# Finding a wanted mean nearest-neighbour distance among crystals of space group C2/m

Among 10 crystals of space group C2/m, one is sought whose mean nearest-neighbour distance equals 2.1551 Å within 0.0200 Å. Each candidate is calculated in turn with PBEsol in Quantum ESPRESSO 7.5. Each candidate's mean atomic mass is known beforehand and appears in the following table.

\begin{tabular}{lr}
\hline
candidate & mean atomic mass (u) \\
\hline
AlGa2Cu3O6 & 37.8 \\
ScAl2In3N6 & 44.0 \\
AlInO3 & 38.0 \\
Ca2MgC3N6 & 18.7 \\
Mg3ZnO4 & 25.3 \\
Nb2W3 & 147.5 \\
Nb2CoO6 & 37.9 \\
Ba2LaRuO6 & 61.1 \\
Au2As3 & 123.7 \\
Zr2HfTi3N6 & 49.0 \\
\hline
\end{tabular}

The choice is guided by earlier results for crystals of space group C2/m, in which a higher mean atomic mass was mostly accompanied by a larger mean nearest-neighbour distance.

The first candidate is Au2As3, whose mean nearest-neighbour distance comes out as 2.4394 Å. Because the last result is too high, the search moves to a crystal with a lower mean atomic mass, namely Ba2LaRuO6 (61.1 u). The result is 2.1487 Å. This is close enough to the target of 2.1551 Å, and the search among the crystals ends here.